Question: at which biaxial strain in the (001) plane does ZnSe (zinc blende) reach a phonon-limited electron mobility at 300 K normal to the strained plane of 764.53 cm²/(V s), to within 3.00 cm²/(V s)? The answer comes from PBEsol calculations run in Quantum ESPRESSO 7.5. The mobility also draws on other calculations: HSE06 bands from VASP, and GGA electron–phonon couplings from Quantum ESPRESSO. The available runs cover -2, -1, 0, +1 and +2 %, and nothing in between or beyond.

A first calculation at 0 % comes out at 797.90 cm²/(V s). This is too high. A single run can't tell us which way to move, so the next run is at −1 %, giving 808.41 cm²/(V s).

Going by a straight line through the last two runs, the target should be at about +3.2 %. Running at the nearest setting, +2 %, gives 762.55 cm²/(V s). This hits the target. The setting is +2 %, with a value of 762.55 cm²/(V s), found in three runs.